Out of 9 crystals that contain scandium, we look for a crystal whose band gap comes to 3.1 eV, allowing 0.1 eV. Its band gap is computed candidate by candidate with r2SCAN in GPAW.

Each candidate's mean nearest-neighbour distance is available from earlier calculations, and the table that follows sets these values side by side.

```
candidate  structure  mean nearest-neighbour distance (Å)
ScNbSi          Fmmm                               2.6855
La2ScTaO7       Cmmm                               2.1368
ScCl2       fluorite                               2.7509
ScTaSn2O6      Fm-3m                               2.1643
ScGaIn2O6         R3                               2.0330
ScCd       CsCl type                               3.0491
ScAlAs2         P3m1                               2.5054
YSc5N6          Pmmm                               2.2544
Sc3C2I         P-3m1                               2.4351
```

For crystals that contain scandium, earlier results suggest that the mean nearest-neighbour distance and the band gap tend to move in opposite directions: a larger mean nearest-neighbour distance mostly comes with a smaller band gap. This guides the choice of candidates.

The first candidate is ScNbSi, and its band gap comes out as 0.0 eV. Because the last value is too low, the next candidate should have a smaller mean nearest-neighbour distance. La2ScTaO7, at 2.1368 Å, is chosen and yields 3.1 eV. This crystal is therefore the one the search was looking for.